Screening crystals of space group R-3m for a given minimum direct gap

The task is to find, among 8 crystals of space group R-3m, one whose minimum direct gap is 1.92 eV to within 0.07 eV. Each candidate is calculated in turn with BLYP in SIESTA 5.4.2. Before these calculations, the structures had been relaxed with PBEsol, which is not the method used for the values here.

The table below lists the mean atomic mass of each candidate, which is already known.

```
candidate  mean atomic mass (u)
ZrTiO4                       34
ZnPb6Se7                    133
Al4C3                        21
TiSnO4                       38
CdPb6Se7                    136
ScAlN2                       25
MgPb6Se7                    130
B6O                          12
```

The search is guided by a trend seen in earlier results for crystals of space group R-3m, where a higher mean atomic mass mostly goes with a smaller minimum direct gap.

1. Our first calculation is for CdPb6Se7, with a result of 0.54 eV.
2. To bring the result up, we pick a crystal with a lower mean atomic mass, namely TiSnO4 at 38 u. The calculation gives 1.59 eV.
3. We fell short, so next comes Al4C3, whose mean atomic mass of 21 u is lower. Its result is 2.26 eV.
4. From the last two results, a straight line suggests a mean atomic mass of roughly 30 u. Among the candidates still open, ZrTiO4 is closest with 34 u. It gives 1.91 eV.

This crystal meets the target of 1.92 eV within the tolerance, so it is the one we were looking for. The search took four runs.